The pressure required for a prescribed lattice parameter c in W2MoS6O3 (Cmmm)

For W2MoS6O3 (Cmmm), I determine with PBEsol calculations in Quantum ESPRESSO 7.5 the pressure at which the lattice parameter c comes to 3.7525 Å within 0.0010 Å. Only the settings 0, 1, 2 and 3 GPa could be computed, so the answer has to be chosen from among them.

I begin at 3 GPa, where I find 3.7479 Å. At this point my result was too low. It is known that pressure usually shortens the lattice parameters, so the next setting I chose was 2 GPa, and it yielded 3.7553 Å. Neither 2 GPa nor 3 GPa reaches 3.7525 Å within the tolerance, although these neighbouring settings enclose it. I therefore report 2 GPa, whose result of 3.7553 Å is the closest. From a linear interpolation between the two results, the target would be met at about 2.4 GPa.